We search for the biaxial strain in the (001) plane that brings the density of ZrHf2TiO8 (P-42m) to 7.958 g/cm³, with a tolerance of 0.020 g/cm³. Each run uses SevenNet-l3i5 in SevenNet. The calculations can be set up for the following settings and no others: -4.5, -3, -1.5 and 0 %.

At 0 %, the first calculation yields 7.836 g/cm³. So far the result is too low. We know that stretching a crystal usually lowers its density. This points to -1.5 % as the next setting, which gives 7.968 g/cm³. The target is reached at -1.5 %, with 7.968 g/cm³. This took two runs. For exactly 7.958 g/cm³, interpolation between the runs gives a setting of about -1.39 %.